Volume per atom of NiPt (P4/mmm) as a function of pressure

The aim of this series of runs is to find the pressure at which the volume per atom of NiPt (P4/mmm) reaches 13.17 Å³, within 0.04 Å³. Each run is a SevenNet-0 calculation in SevenNet 0.13.0. Because runs are possible only at 0, 4, 8 and 16 GPa, any setting outside this list lies beyond what the data set can address.

A first calculation at 0 GPa returns 13.38 Å³. The result up to here was too high. Given that pressure lowers the volume per atom, the appropriate next setting was 8 GPa, and it gave 12.98 Å³. According to a linear estimate based on the last two runs, the target is reached at about 4.2 GPa. The nearest available setting is 4 GPa, where the result is 13.17 Å³. That result lies close enough to the target of 13.17 Å³, and no further runs were needed.